At which pressure does the density of YGaInN3 (C2/m) reach 7.33 g/cm³, within 0.02 g/cm³? Calculations with PBEsol in VASP answer this. Only the values 0, 3, 6 and 12 GPa can be sampled in the calculations.

At 0 GPa, the first run gives 7.09 g/cm³. The value is too low at this point. We moved to 6 GPa, since pressure raises the density. The new value is 7.33 g/cm³. This is within the tolerance of the target. The search ends here.